The question addressed here is what pressure gives Ag (fcc) a bulk modulus of 160 GPa, allowing a deviation of 2 GPa. It is answered by calculations with PET-OMAD-S in UPET. Results can be obtained at 0, 3, 6 and 9 GPa, but not at intermediate or further settings.

A first calculation at 0 GPa gives a value of 112 GPa.

The value from the first run, taken at an end of the range, was too low. Since the search cannot go further in that direction, it proceeds to 6 GPa, where the value is 138 GPa.

A straight line through the last two runs reaches the target at about 11.1 GPa. The nearest available setting, 9 GPa, gives 159 GPa.

This result is close enough to the target, within the stated tolerance, and the search ends at this point.